Candidates from crystals that contain sulfur with a target minimum direct gap

Candidates: 15 crystals that contain sulfur. Target: a minimum direct gap of 1.5 eV, within 0.1 eV. Method PW91, code ABINIT, one candidate per run. Before these calculations, all structures were relaxed with PBEsol.

The following table gives the known mean atomic mass of every candidate.

| candidate | mean atomic mass (u) |
|---|---|
| HgPb3S4 (R-3m) | 118.80 |
| ZnS (zinc blende) | 48.72 |
| ZrHfS4 (Pmmn) | 66.33 |
| Mg2ZnCdS4 (P3m1) | 44.33 |
| Cs2TaAgS4 (Fddd) | 85.36 |
| ZnS (NiAs type) | 48.72 |
| MgPb2SeS2 (P3m1) | 96.97 |
| CdS (wurtzite) | 72.23 |
| CdPb3S4 (R-3m) | 107.78 |
| Zn2SeS (P3m1) | 60.45 |
| ZrSO (P4/nmm) | 46.43 |
| ZnS (R3m) | 48.72 |
| ZnS (P6_3mc) | 48.72 |
| Li3BiS3 (R3c) | 46.57 |
| HfSnS4 (Pmmn) | 70.91 |

Earlier results for crystals that contain sulfur show that those with a higher mean atomic mass mostly have a smaller minimum direct gap. This guides the choice.

For HfSnS4, the first candidate, the minimum direct gap comes out as 0.9 eV.

The value is below the target, so ZnS (NiAs type) comes next. Its mean atomic mass, 48.72 u, is lower, and its result is 1.8 eV.

The straight line through the last two results reaches the target at a mean atomic mass of about 56.12 u, and Zn2SeS (60.45 u) is closest among those left. It gives 1.5 eV.

This is the crystal that was looked for, after three runs.